Among 16 films that contain germanium, one with an ionisation energy of 6.716 eV, within 0.100 eV, is sought. Each candidate gets its own HSE06 calculation in VASP. Before these runs, all structures were relaxed using PBEsol.

Each candidate and its band gap, computed earlier:

| candidate | crystal structure | film | band gap (eV) |
|---|---|---|---|
| Ge3Cl(111) | – | 10 Å, H-capped, Cl at the surface | 0.995 |
| Ge5Te2Se2S(010) | Cm | 8.0 Å | 0.897 |
| SiGeSn(001) | C2/m | 10.6 Å, H-capped | 1.552 |
| Si2Ge(100) | C2/m | 11.7 Å, H-capped | 1.658 |
| Si3GeC2(010) | Cc | 15.2 Å | 0.344 |
| Ge15P2N18(0001) | – | 8 Å, P at the surface | 2.149 |
| SiGe5(100) | Imm2 | 4.0 Å, H-capped | 2.793 |
| SiGeN2O(001) | P2_1 | 9.6 Å | 4.160 |
| Si2GeSn(11-20) | R3m | 6.1 Å, H-capped | 2.139 |
| SiGe3F(010) | – | 13 Å, H-capped, F at the surface | 0.930 |
| GeSn2Te2S(11-20) | P3m1 | 4.2 Å | 1.545 |
| Ge2Sb2Te5(010) | Cm | 6.0 Å | 0.692 |
| MgGeO3(100) | C2/m | 6.2 Å | 5.391 |
| CdGeSnO4(010) | – | 10 Å, Ge at the surface | 2.490 |
| Sc2GeS4(100) | I-4m2 | 7.8 Å | 1.395 |
| Ge3N4(0001) | P6_3/m | 7.7 Å | 1.977 |

For films that contain germanium, earlier calculations found a higher ionisation energy mostly where the band gap is larger. The next candidate is picked on that basis. A first calculation for SiGeSn(001) gives 5.034 eV. Since the value is too low, CdGeSnO4(010) is tried next for its larger band gap of 2.490 eV. It gives 6.714 eV. Found after two runs: this crystal is within the tolerance of the target value.